The task: find among 11 crystals of space group P4/mmm that contain antimony one whose volume per atom is 31.146 Å³, within 0.700 Å³. I worked through the candidates one at a time with PBE in CP2K 2026.2. Here is the mean atomic mass of each candidate, known in advance:

<table>
<tr><th>candidate</th><th>mean atomic mass (u)</th></tr>
<tr><td>Ca2CuSbO4</td><td>41</td></tr>
<tr><td>AlPb2SbO6</td><td>66</td></tr>
<tr><td>In2SbP</td><td>96</td></tr>
<tr><td>Al2SbP</td><td>52</td></tr>
<tr><td>Sc2SbP</td><td>61</td></tr>
<tr><td>AlSb</td><td>74</td></tr>
<tr><td>Y2BiSb</td><td>127</td></tr>
<tr><td>Cd2SbI</td><td>118</td></tr>
<tr><td>K2NbSbO6</td><td>39</td></tr>
<tr><td>Pb2SbI</td><td>166</td></tr>
<tr><td>Cd7Sb</td><td>114</td></tr>
</table>

In earlier results for crystals of space group P4/mmm that contain antimony, a higher mean atomic mass is mostly paired with a larger volume per atom. I used that pattern to decide which candidate to try.

I began with AlSb and got 24.664 Å³.

The value is too low, so the next candidate has a higher mean atomic mass: Cd7Sb, at 114 u, giving 24.085 Å³.

The result for Cd7Sb moved away from the target, against the rule of thumb, so the mean atomic mass is not all that counts. I carried on with the search. Since the value is too low, I chose Pb2SbI, with a mean atomic mass of 166 u, which is higher. The result is 36.827 Å³.

The result is above the target, so I picked Y2BiSb, whose mean atomic mass is lower at 127 u. It gives 30.885 Å³.

This crystal fits the target of 31.146 Å³, and I stopped there after four runs.